Target lattice parameter c of Sr2ZrNbO6 (P4/mmm): determination of the required pressure

At which pressure does the lattice parameter c of Sr2ZrNbO6 (P4/mmm) come to 8.27 Å, within 0.01 Å? This is answered by PET-OMat-S calculations carried out in UPET. Calculations can be carried out only at 0, 5, 10 and 15 GPa.

The calculation at 15 GPa yields 8.05 Å. It is known that pressure usually shortens the lattice parameters. With the current value too low, 5 GPa was therefore chosen next, and 8.19 Å was obtained.

A linear estimate from the last two runs puts the target near -0.7 GPa. At 0 GPa, the closest setting available, 8.27 Å is obtained. With this, 8.27 Å is matched within the tolerance after three runs, and the search is closed.